Among 12 crystals of space group P3m1 that contain nitrogen, a crystal with a band gap of 1.952 eV within 0.080 eV is sought. The candidates are calculated one after another with HSE06 in VASP. The geometries used here had been obtained beforehand by relaxation with PBEsol.

For all candidates the mean atomic mass is available beforehand, as given below.

| candidate | mean atomic mass (u) |
|---|---|
| Ga3P2N | 47.5 |
| Ga8AsN7 | 45.7 |
| AlGaSbN | 58.1 |
| AlInSbN | 69.4 |
| InBPN | 42.7 |
| AlBPN | 20.7 |
| GaBPN | 31.4 |
| AlIn3N4 | 53.4 |
| InBN2 | 38.4 |
| ZrHfCrN3 | 60.6 |
| Al4Ga2P5N | 34.7 |
| YIn4As3N8 | 55.3 |

Earlier results indicate that, within crystals of space group P3m1 that contain nitrogen, the band gap mostly falls as the mean atomic mass rises: those with a higher mean atomic mass have a smaller band gap. The search was directed on this basis.

1. The first candidate is InBPN, for which a band gap of 0.720 eV is obtained.
2. The result lies below the target. Accordingly, GaBPN, whose mean atomic mass of 31.4 u is lower, is calculated next and gives 1.455 eV.
3. From a straight line through the last two points, the target is expected near a mean atomic mass of 23.8 u. Among those remaining, AlBPN (20.7 u) is nearest, and its calculation gives 2.031 eV.

This crystal meets the target within the tolerance and is thus the one being looked for.